**Searching among sheets that contain aluminium for a target in-plane Young's modulus**

Using GPAW 26.7.0 with r2SCAN, we calculate the in-plane Young's modulus of one candidate at a time until one of the 8 sheets that contain aluminium comes within 2.00 N/m of 75.60 N/m.

For each candidate, the mean nearest-neighbour distance is known from previous calculations. We list these values first.

| candidate | mean nearest-neighbour distance (Å) |
|---|---|
| Al2TeS | 2.4954 |
| Al2SeS | 2.3846 |
| AlTe | 2.6143 |
| AlGa2In3Se3S3 | 2.4848 |
| Al2Ga2TeSeS2 | 2.4118 |
| Al6Te3Se2S | 2.5115 |
| Al2TeSe | 2.5543 |
| AlSe | 2.4531 |

Earlier results for sheets that contain aluminium show that those with a larger mean nearest-neighbour distance mostly have a lower in-plane Young's modulus. We use this to guide the choice.

For AlTe, our first candidate, the calculation gives 24.22 N/m. The result is below the target, so the next candidate should have a smaller mean nearest-neighbour distance. We take Al2Ga2TeSeS2, whose mean nearest-neighbour distance is 2.4118 Å, and get 75.26 N/m. That is within the tolerance, so this crystal is the one we wanted.